This record covers a search among 10 films that contain aluminium for an ionisation energy of 5.720 eV within 0.080 eV. The ionisation energy of each candidate was calculated individually, using PBEsol in Quantum ESPRESSO 7.5. Previously calculated band gaps of the candidates are listed below.

\begin{tabular}{lrrr}
\hline
candidate & crystal structure & film & band gap (eV) \\
\hline
AlBN2(010) & Cm & 8.1 Å & 2.067 \\
Al4C3(11-20) & R-3m & 6.7 Å & 1.403 \\
AlN(10-10) & wurtzite & 13.5 Å & 2.720 \\
Li3Al3Br2F10(110) & – & 9 Å, Br at the surface & 4.533 \\
Al2CO(11-20) & R3m & 6.5 Å & 0.316 \\
InAlN2(11-20) & R3m & 6.6 Å & 1.014 \\
Al3In2AsP4(11-20) & R3m & 8.0 Å & 1.293 \\
Al2GaAsP2(100) & Imm2 & 11.7 Å & 1.035 \\
TaAlO4(010) & C2/c & 5.0 Å & 3.116 \\
GaAlN2(100) & P-4m2 & 7.9 Å & 1.813 \\
\hline
\end{tabular}

Among films that contain aluminium, earlier data showed band gap and ionisation energy mostly rising together: a larger band gap usually meant a higher ionisation energy. Candidates were picked accordingly. InAlN2(11-20) was calculated first. Its ionisation energy came out at 5.352 eV. The value was below the target. Al4C3(11-20) followed, with a larger band gap of 1.403 eV, and yielded 4.800 eV. The rule of thumb failed for Al4C3(11-20), whose result moved further from the target. The band gap was clearly not the only influence, and the search proceeded. Since the value fell short of the target, AlN(10-10) was chosen for its larger band gap of 2.720 eV. The result was 5.732 eV. This crystal satisfied the criterion, and the search was closed.